Calculations with PBE in VASP are used to determine the biaxial strain in the (0001) plane at which the volume per atom of MgTe (wurtzite) equals 34.85 Å³, within 0.06 Å³. Calculations are available only at the following settings: -1, 0, +1 and +2 %.

At 0 %, the first run yields 34.46 Å³. It is known that stretching a crystal usually gives it more volume. As the value was too low, the search moved to +2 %, and the result was 35.26 Å³.

Linear estimation from the last two runs places the target near +1.0 %. The closest available setting, +1 %, gives 34.86 Å³. The deviation from the target is within the tolerance. The search therefore ends.

All runs are collected in the following table in the order of execution.

```json
[
  {"strain (%)": 0, "volume per atom (Å³)": 34.46},
  {"strain (%)": 2, "volume per atom (Å³)": 35.26},
  {"strain (%)": 1, "volume per atom (Å³)": 34.86}
]
```